**Searching crystals of space group F-43m for a given density**

There are 13 candidates, all crystals of space group F-43m. The goal is a density of 6.2 g/cm³, with a tolerance of 0.4 g/cm³. Calculations use PET-OMat-S in UPET 0.3.1, one crystal at a time. The table below gives the known mean atomic mass of each candidate.

\begin{tabular}{lr}
\hline
candidate & mean atomic mass (u) \\
\hline
CoCuAgMo & 82 \\
Ti4AlCuSe8 & 65 \\
Li2GaAu & 70 \\
RbKLiInCl6 & 46 \\
LiAlCo4Se8 & 64 \\
TiCoPtMo & 99 \\
TaW2Mo & 161 \\
BaZrPt4 & 168 \\
LiInCuAu & 96 \\
CsRbSnCl6 & 61 \\
KLaFeBiO6 & 54 \\
Cu2AgSn & 88 \\
In2AuBi & 159 \\
\hline
\end{tabular}

Earlier results for crystals of space group F-43m show a trend. Those with a higher mean atomic mass mostly have a higher density. This guides the choice. The first candidate is TaW2Mo. Its density comes out at 16.2 g/cm³. That is too high. The next candidate has a lower mean atomic mass: KLaFeBiO6, at 54 u. It gives 6.5 g/cm³. This is the crystal that was looked for. The search took two runs.